**Searching among crystals of space group P4mm for a given transverse speed of sound**

The task is to find, among 9 crystals of space group P4mm, a crystal whose transverse speed of sound is 2.8 km/s, with a tolerance of 0.1 km/s. Each candidate is calculated in turn using PBEsol in VASP. Each candidate's volume per atom, known from earlier work of this kind, is given in the table that follows.

\begin{tabular}{lr}
\hline
candidate & volume per atom (Å³) \\
\hline
TaAl3Ru2 & 14.30 \\
Li2Ag2TeSe & 19.66 \\
TaAlCoPt & 13.67 \\
YScIn2N4 & 12.72 \\
WSeO6 & 12.99 \\
Na2Ag2TeSe & 22.99 \\
Nb2Cr2CN & 11.09 \\
AlCuIrRu & 13.00 \\
K2Ag2TeSe & 27.24 \\
\hline
\end{tabular}

The choice is guided by earlier results for crystals of space group P4mm, in which those with a larger volume per atom mostly have a lower transverse speed of sound.

Starting with Nb2Cr2CN, we obtain a transverse speed of sound of 4.7 km/s.

That is too high, so the next candidate is a crystal with a larger volume per atom: Li2Ag2TeSe, whose volume per atom is 19.66 Å³. It gives 1.6 km/s.

As the result lies below the target, the next choice is TaAlCoPt, with a smaller volume per atom of 13.67 Å³. It gives 2.8 km/s.

The result fits the target, so this is the crystal in question. In all, three runs were made.